**Finding a given electron affinity among films with (010) faces**

Which of 14 films with (010) faces comes to an electron affinity of 3.03 eV, give or take 0.10 eV? To find out, TPSS calculations in VASP 6.6.1 are run for one candidate at a time. The geometries are taken from an earlier relaxation carried out with PBEsol. Values of the band gap from earlier calculations are available for all candidates and are shown below.

```
candidate        crystal structure                     film  band gap (eV)
Ga3InSbAs3(010)                 Cm                   10.4 Å            0.7
GeSe2(010)                    Fdd2                   21.6 Å            1.6
Ge2TeS(010)                     Cm                    6.0 Å            0.6
BiSbTe2Se(010)                  Cm                    8.5 Å            0.5
BaSnS2(010)                      –  12 Å, Ba at the surface            1.9
AlGa2In2P5(010)               Imm2                    7.9 Å            1.2
Al4Sb3As(010)                   Cm                   10.7 Å            0.5
AlBN2(010)                  Pmc2_1                   20.1 Å            2.1
Y2HfGeO7(010)                   Cm                   13.9 Å            4.0
HfTiO4(010)               P2_12_12                    7.6 Å            2.7
BaSn2PbS4(010)                   –  12 Å, Pb at the surface            1.9
LaYSc2O6(010)                   Cm                    5.2 Å            2.9
HfO2(010)                   P2_1/c                   10.3 Å            2.0
TiSiN2O(010)                    Cc                    5.8 Å            2.0
```

Within films with (010) faces, previous results suggest that a larger band gap usually comes with a smaller electron affinity, so the band gap serves as a guide.

The calculation for TiSiN2O(010), the first candidate, yields an electron affinity of 3.17 eV.

To bring the result down, a crystal with a larger band gap is needed, and AlBN2(010), with a band gap of 2.1 eV, gives 3.04 eV.

With this the result falls inside the tolerance, which identifies the crystal that was looked for.